Share of Cl replaced by Br that gives SrHCl (P4/nmm) the wanted longitudinal speed of sound

This run series determines the share of Cl replaced by Br at which the longitudinal speed of sound of SrHCl (P4/nmm) reaches 4.63 km/s, within 0.04 km/s. Each run is a PBEsol calculation in VASP 6.6.1. Calculations are restricted to the settings 0, 25, 50, 75 and 100 %.

The starting setting is 25 %. The calculated value there is 4.40 km/s.
The result lies below the target. The direction of change is not yet known. The next run, at 75 %, gives 4.03 km/s.
The change moved the value away from the target. The next run therefore goes the other way, to 0 %. It gives 4.64 km/s.
This value lies within the tolerance. The search is complete after three runs.
The exact target of 4.63 km/s corresponds to about 1.0 %, interpolated from the runs.